We want to find the strain along [0001] under uniaxial stress at which NbN (NiAs type) has a density of 8.44 g/cm³, within 0.01 g/cm³. The runs are done with PBEsol in VASP 6.6.1. Keep in mind that calculations are available only at 0, +0.8, +1.6 and +2.4 %, so the answer has to be one of these settings.

A first run at +2.4 % gives 8.40 g/cm³.

So far the result is too low. Recall that stretching a crystal usually lowers its density. Following that, we try +1.6 % next and obtain 8.44 g/cm³. The result lies within the tolerance, and we are done.